The pressure is to be found at which Ta3AgW4 (Pm) has a lattice parameter b of 4.568 Å, within 0.005 Å. Calculations are done with PET-OMat-S in UPET 0.3.1. The available settings are limited to 0, 5, 10 and 15 GPa.

At 0 GPa, the first result is 4.661 Å. The value so far is too high. Since pressure usually shortens the lattice parameters, 5 GPa was run next. It gave 4.626 Å. A straight line through the two latest results meets the target at about 13.3 GPa. The setting 15 GPa is taken as nearest and gives 4.565 Å. This result lies within the tolerance, so no further runs are needed. Total: three runs.

A summary of every run is given below, in the order of execution.

\begin{tabular}{lr}
\hline
pressure (GPa) & b (Å) \\
\hline
0 & 4.661 \\
5 & 4.626 \\
15 & 4.565 \\
\hline
\end{tabular}